Matching a target lattice parameter a in TiSiC2 (P3m1) through the pressure

To find the pressure at which the lattice parameter a of TiSiC2 (P3m1) comes to 3.157 Å (within 0.003 Å), I ran PBE calculations in VASP. Keep in mind that calculations could only be done for 0, 3, 6, 9 and 12 GPa.

Starting at 6 GPa, the result is 3.166 Å. The value so far is too high. Since pressure usually shortens the lattice parameters, the next setting to try is 12 GPa, which gave 3.136 Å. Based on a straight line through the previous two runs, about 7.8 GPa should do it. Running at 9 GPa, the nearest option, gives 3.151 Å. Since 6 GPa and 9 GPa are adjacent settings and their results straddle 3.157 Å without either landing within tolerance, there is nothing more to try. The nearest is 9 GPa, giving 3.151 Å. Drawing a straight line between the two gives about 7.8 GPa.

The full list of runs, kept in the order they were carried out, is below.

```
pressure (GPa)  a (Å)
6               3.166
12              3.136
9               3.151
```